At which number of layers does the minimum direct gap of InS (P6_3/mmc) come to 1.290 eV, within 0.050 eV? Calculations with PBE+D3(BJ) in SIESTA are used to answer this. Only the following settings can be computed: 1, 2, 3 and 4 layers.

The search begins at 2 layers, which gives 1.514 eV.

Since the result is too high and the direction of change is unknown from one point, a run at 3 layers is added. It yields 1.268 eV.

The result lies close enough to the target of 1.290 eV, so no further run is needed.